This workflow searches for the share of Ba replaced by Sr that brings the volume per atom of Ba3Sc2S6 (I4/mmm) to 25.653 Å³ (tolerance 0.100 Å³). Each run is a PET-MAD-S 1.6 calculation in UPET 0.3.1. Runs are possible at 0, 33.3, 66.7 and 100 % and at no other setting.

The search begins with a run at 33.3 %. The result is 27.249 Å³.

The result exceeds the target. To establish the direction, a further run is made at 66.7 %, returning 26.256 Å³.

Drawing a straight line through the two most recent points suggests about 87 %. The closest setting that can be used is 100 %, yielding 25.672 Å³.

This meets the target of 25.653 Å³ within the tolerance, which concludes the search.